We want to find, among 11 crystals of space group Pm, a crystal with a minimum direct gap of 0.5 eV, allowing 0.1 eV either way. The minimum direct gap is calculated for one candidate after another with PBEsol in Quantum ESPRESSO 7.5.

Here is the formation energy for each candidate, as found in earlier calculations.

| candidate | formation energy (eV/atom) |
|---|---|
| K2PNO6 | -1.5895 |
| ScAl3In4N8 | -0.7127 |
| Mg3CdHg4O8 | -1.1887 |
| Al2GaBiO6 | -2.1864 |
| K2TaNbO6 | -2.6857 |
| Al6Sb2AsP3 | -0.3508 |
| Al5GaN6 | -1.3291 |
| Si5GeN8 | -1.0705 |
| Ti2SnPb3O9 | -2.0618 |
| AlGa2BAs4 | -0.1423 |
| Al5Ga2InSb2As6 | -0.2849 |

Earlier results tell us something helpful about crystals of space group Pm: those with a higher formation energy mostly have a smaller minimum direct gap. We let this guide the search.

Our first calculation is for Al5GaN6, with a result of 3.1 eV. The result is above the target. Following the rule of thumb, we move to a higher formation energy and choose AlGa2BAs4 (-0.1423 eV/atom), which gives 0.2 eV. From a linear estimate through the last two points, the target lay near a formation energy of -0.2651 eV/atom. The nearest candidate left was Al5Ga2InSb2As6, with -0.2849 eV/atom. Its result was 0.5 eV. This lies within the tolerance, so the search ends with this crystal.